## Matching a desired bulk modulus within a set of crystals that contain potassium

To find a crystal among 11 crystals that contain potassium whose bulk modulus is 28 GPa, within 3 GPa, we run PBEsol calculations in VASP for one candidate at a time.

We begin from the mean nearest-neighbour distance of each candidate, known from earlier calculations and shown in the table below.

| candidate | structure | mean nearest-neighbour distance (Å) |
|---|---|---|
| K4I3Br | Pm-3m | 3.459 |
| K5Na3S4 | P-43m | 3.039 |
| CsKSiF6 | F-43m | 2.009 |
| KNiF3 | cubic perovskite | 2.166 |
| KNi2Sb2P2 | Immm | 2.454 |
| K2Mg2SbP | P4mm | 2.981 |
| KNaCl2 | P4/mmm | 2.989 |
| Rb4KNaAu2O2 | P4/mmm | 2.769 |
| CsK3Au4 | Im-3m | 3.434 |
| K2BaMgP2O8 | P-3m1 | 1.828 |
| KHgTe | C2/m | 3.044 |

Since earlier results for crystals that contain potassium show that a larger mean nearest-neighbour distance mostly goes with a lower bulk modulus, this trend serves as a guide in the search.

For K2BaMgP2O8, the first candidate, the result is 82 GPa.

Since the result is too high, we move to K2Mg2SbP, whose mean nearest-neighbour distance of 2.981 Å is larger. Its result is 27 GPa.

The result agrees with 28 GPa within the tolerance, so this is the crystal that was sought.